This section describes a search among 10 crystals that contain sulfur for a maximum zone-centre phonon frequency without LO shift of 368 cm⁻¹, with a tolerance of 10 cm⁻¹. Calculations are performed with SevenNet-l3i5+D3(BJ) in SevenNet 0.13.0, one candidate at a time. For each candidate, the mean nearest-neighbour distance obtained in earlier calculations is shown below.

| candidate | structure | mean nearest-neighbour distance (Å) |
|---|---|---|
| In8Te3Se3S2 | Pm | 2.68 |
| Zr3HfS8 | P-4m2 | 2.56 |
| Zn5TeSe2S2 | I-4m2 | 2.42 |
| SiPbS4 | P-4m2 | 2.35 |
| Sb6Te6Se2S | Cm | 2.92 |
| TiSn2Se3S3 | P3m1 | 2.58 |
| Ga2CS | R3m | 2.06 |
| Al2SeS | P-6m2 | 2.38 |
| SiSnS4 | P-4m2 | 2.29 |
| SiGeS4 | P-4m2 | 2.20 |

The choice of candidates is guided by earlier results for crystals that contain sulfur, in which a larger mean nearest-neighbour distance mostly goes with a lower maximum zone-centre phonon frequency without LO shift.

1. The search starts with TiSn2Se3S3, which gives 317 cm⁻¹.
2. A smaller mean nearest-neighbour distance is sought in the next candidate because the last result lies below the target. This leads to Zr3HfS8, with 2.56 Å, which gives 373 cm⁻¹.

With this result inside the tolerance, the crystal is identified as the one sought, after two runs.